To locate the biaxial strain in the (001) plane at which Si4Ge4PbC (Imm2) attains a mean nearest-neighbour distance of 2.2891 Å within 0.0010 Å, we performed LDA calculations in CP2K at several settings. The setup permits computations at 0, +1, +2 and +3 %, and no further settings are included in the series.

The first run, at 0 %, gives 2.2800 Å.

As the current result is too low and stretching a crystal usually moves its atoms apart, the search continues on the side this indicates, with +2 %. That run gives 2.2983 Å.

Drawing a straight line through the two most recent results, we estimate that the target is reached near +1.0 %. We therefore run at +1 %, the closest available setting, and obtain 2.2892 Å.

Since this falls inside the tolerance, the search ends, after three runs in total.

Below, the runs are listed one by one in the order in which they were made.

| strain (%) | mean nearest-neighbour distance (Å) |
|---|---|
| 0 | 2.2800 |
| 2 | 2.2983 |
| 1 | 2.2892 |